Using PBE in VASP 6.6.1, we search for the strain along [100] under uniaxial stress at which the volume per atom of Cu3AsSe4 (I-42m) equals 22.309 Å³ within 0.010 Å³. You can only run the calculation at the following settings: -1.5, 0, +1.5 and +3 %.

The first run, at 0 %, gives 22.237 Å³.
At this point the result is too low, and stretching a crystal usually gives it more volume. The search therefore continues with +3 %, which yields 22.384 Å³.
From a straight line through the last two points, the target should lie near +1.5 %. The closest setting we can use is +1.5 %, and there the result is 22.312 Å³.
The result is within the tolerance, and the search is finished after three runs.